### Electron affinity among single layers

Given 15 single layers, we look for one whose electron affinity equals 3.91 eV within 0.10 eV, calculating candidates one by one with r2SCAN+rVV10 in VASP. The geometries used here come from an earlier relaxation with r2SCAN. From earlier calculations, the candidates have the following band gap:

| candidate | band gap (eV) |
|---|---|
| VCl3 | 0.53 |
| ZrTiSn2S8 | 0.48 |
| TiSnS4 | 0.38 |
| SnAsSe | 2.04 |
| CdMoSO6 | 3.31 |
| Zr3Te2Se3S | 0.31 |
| Zr2SeS3 | 1.21 |
| MoTeSe | 1.31 |
| Ga2InSe2S | 2.24 |
| HfPt2SnS8 | 1.27 |
| PbAsSe | 0.97 |
| HfPtS4 | 1.15 |
| PbI2 | 2.91 |
| FeCl3 | 1.23 |
| Mo2SeS3 | 1.67 |

Among single layers, a larger band gap mostly goes with a smaller electron affinity, according to earlier results. The search uses this rule.

We begin with TiSnS4 and obtain 6.36 eV. This result is too high. A crystal with a larger band gap is tried next. That is PbI2, with a band gap of 2.91 eV. It gives 3.79 eV. The result falls short of the target. We therefore choose Ga2InSe2S, whose band gap is smaller (2.24 eV), and obtain 3.88 eV. Since this agrees with the target 3.91 eV, the crystal sought has been found.